### Solving for the pressure at which CaAg2S2 (P-3m1) reaches a target extinction coefficient at 589 nm

Task: find the pressure that brings the extinction coefficient at 589 nm of CaAg2S2 (P-3m1) to 0.021. The result may deviate by 0.008. We compute with HSE06 in VASP. Only the following settings can be computed: 0, 5, 10 and 20 GPa.

The search begins at 0 GPa. This gives 0.181. An extreme setting was tried first. The value there is too high. Only one direction is left open. Setting 5 GPa is run next. It yields 0.077.

A straight line through the last two runs reaches the target at about 7.7 GPa. The nearest available setting is 10 GPa. It gives 0.023. This matches the target of 0.021 within the tolerance. The search ends after three runs.